## In search of the right strain along [100] under uniaxial stress: the Fermi velocity of Sc2ZnPb (P4/mmm)

The aim here is to find the strain along [100] under uniaxial stress at which Sc2ZnPb (P4/mmm) attains a Fermi velocity of 3.054 ×10⁵ m/s, to within 0.006 ×10⁵ m/s. The answer comes from calculations with TPSS, run in VASP 6.6.1. The atomic positions and cell shapes come from a prior relaxation at the PBEsol level. Calculations are available only at the following settings: 0, +1.5, +3 and +4.5 %.

At 0 %, the starting point, the calculation returns 3.176 ×10⁵ m/s. With the extreme setting of the first run giving too high a result, every remaining candidate lay on a single side of it. Of these, +1.5 % was tried next, and the calculation returned 3.168 ×10⁵ m/s. That moved in the right direction, though not sufficiently. Continuing to +4.5 % yields 3.052 ×10⁵ m/s. That is close enough to the target of 3.054 ×10⁵ m/s, so the search stops after three runs. Interpolation suggests that the precise value of 3.054 ×10⁵ m/s lies at around +4.45 %.